Matching a target density within crystals of space group Cm

The search covers 14 crystals of space group Cm for a density of 6.02 g/cm³, within 0.10 g/cm³. Each candidate is run separately with r2SCAN in the unnamed plane-wave code. Known mean atomic mass of the candidates:

\begin{tabular}{lr}
\hline
candidate & mean atomic mass (u) \\
\hline
ZnCd3HgSe5 & 99.8 \\
ZrHfSi2O8 & 37.8 \\
Ta2O5 & 63.1 \\
In6SbAs4P & 95.1 \\
Al4SbAsP2 & 45.8 \\
SrCaLiPt & 82.4 \\
Si3Ge2C & 40.3 \\
Al3InAsP3 & 45.5 \\
MgCdSeS & 61.9 \\
Ga2In2Sb3P & 95.7 \\
Si6GeSn & 45.0 \\
Zn3HgTeS3 & 77.6 \\
AlGa3In2P6 & 54.3 \\
Si4Ge4SnPbC2 & 62.7 \\
\hline
\end{tabular}

Since a higher mean atomic mass has mostly meant a higher density for crystals of space group Cm in earlier results, the next candidate is picked by its mean atomic mass. Al3InAsP3 comes first. Its density is 3.39 g/cm³. Since the result falls short of the target, the next candidate is chosen with a higher mean atomic mass. This is In6SbAs4P, with a mean atomic mass of 95.1 u, and its calculation yields 5.44 g/cm³. The result is too low. Next comes ZnCd3HgSe5, whose mean atomic mass is higher (99.8 u). It gives 6.00 g/cm³. That matches the target of 6.02 g/cm³, so this is the crystal sought, found after three runs.